### Finding a crystal with a chosen ionisation energy among films that contain sodium

The task is to find, among 14 films that contain sodium, one with an ionisation energy of 4.3 eV (within 0.1 eV). Candidates are calculated one by one using PBEsol in GPAW 26.7.0.

Here is the band gap of each candidate, from earlier calculations.

```
candidate       crystal structure    film  band gap (eV)
Na2Se3(110)                Cmc2_1  17.3 Å           0.72
NaHO(010)                  P2_1/m   6.7 Å           2.70
CsNa2Bi(110)              Heusler  11.5 Å           0.16
NaC(110)                 I4_1/acd   9.5 Å           3.26
NaAgH2F4(010)                C2/m   5.3 Å           2.85
NaBiS2(11-20)                R-3m  16.1 Å           1.44
Na2ZnGeO4(010)             C222_1   7.7 Å           2.40
Na2PtH6(110)                Fm-3m   7.7 Å           3.58
Na2Ag3Cl5(010)               C2/m   5.9 Å           1.97
NaCuSe(100)                P4/nmm   8.1 Å           0.25
NaSnN(11-20)               P6_3mc   6.6 Å           0.78
Na3LiS4(11-20)              P-6m2   4.3 Å           1.62
NaLaO2(11-20)                R-3m   7.3 Å           2.48
Na2MgCl4(100)                Pbam  10.3 Å           3.94
```

For films that contain sodium, the band gap and the ionisation energy have mostly risen together in earlier results. So we pick candidates with that in mind.

First up is Na2Ag3Cl5(010), with an ionisation energy of 5.4 eV. The result is too high. We move to NaSnN(11-20), whose band gap is smaller at 0.78 eV, and get 3.4 eV. The linear estimate is a band gap of about 1.32 eV. NaBiS2(11-20), whose band gap is 1.44 eV, comes nearest and gives 4.8 eV. The window for the band gap is 0.78 eV to 1.44 eV, based on the results so far and the rule guiding the search. Checked against the untried candidates, it comes up empty. The nearest value we found was 4.8 eV, for NaBiS2(11-20). The search ends without a match.